## Matching a required ionisation energy within films that contain antimony

The question is which of these 8 films that contain antimony has an ionisation energy of 5.235 eV, within 0.050 eV. The ionisation energy is calculated with PBEsol in VASP, one candidate at a time.

Here is the mean nearest-neighbour distance of each candidate, taken from earlier calculations:

```
candidate          crystal structure    film  mean nearest-neighbour distance (Å)
Al4SbAs3(010)                     Cm   6.2 Å                                2.475
Al2InSb3(100)                  I-4m2   8.9 Å                                2.692
InSb(110)                zinc blende   6.9 Å                                2.824
YbMg2Sb2(0001)                 P-3m1  14.8 Å                                2.873
KSbS2(001)                      C2/c  14.6 Å                                2.609
Ba2AgSb(110)                 Heusler  11.6 Å                                3.449
GaIn2SbAs2(11-20)               P3m1   4.3 Å                                2.544
In5Sb3As2(11-20)                 R3m   4.5 Å                                2.690
```

In earlier results for films that contain antimony, the mean nearest-neighbour distance and the ionisation energy mostly move in opposite directions. A larger mean nearest-neighbour distance therefore points to a lower ionisation energy, and that guides the choice.

The first candidate is YbMg2Sb2(0001), with an ionisation energy of 3.832 eV. Since the value falls short, a candidate with a smaller mean nearest-neighbour distance comes next. That is Al4SbAs3(010) (2.475 Å), which gives 5.234 eV. With this result inside the tolerance, the search is complete after two runs.